## Finding the thickness of a film with (100) faces at which BaIF (P4/nmm) reaches a chosen electron affinity

Using GPAW 26.7.0 with HSE06@PBE, several runs were made to find the thickness of a film with (100) faces at which BaIF (P4/nmm) has an electron affinity of 1.36 eV, allowing a difference of 0.01 eV. Before these calculations, the crystal structures were relaxed with PBEsol, which is another method. Calculations can only be carried out at the following settings: 6.9, 9.2, 11.5 and 13.8 Å.

Starting at 13.8 Å, the calculated value is 1.23 eV. Since the first result was too low and it came from the setting at the very end of the range, the search had to move in the only direction left. This led to 9.2 Å, which gave 1.27 eV. The direction was right, but the step was not large enough, so 6.9 Å is tried next and gives 1.37 eV. With this value inside the tolerance, the search is finished.